**Locating the pressure at which KSn2Cl5 (I4/mcm) reaches a target minimum direct gap**

At which pressure does the minimum direct gap of KSn2Cl5 (I4/mcm) reach 3.056 eV, within 0.009 eV? This is answered with PBE calculations in the unnamed code. Runs are available only at 0, 1, 2 and 4 GPa.

At 0 GPa the result is 3.129 eV. Run one sat at the edge of the available settings and came out too high. With one side left to search, 2 GPa is next. Result: 3.059 eV. This is within tolerance. The search ends.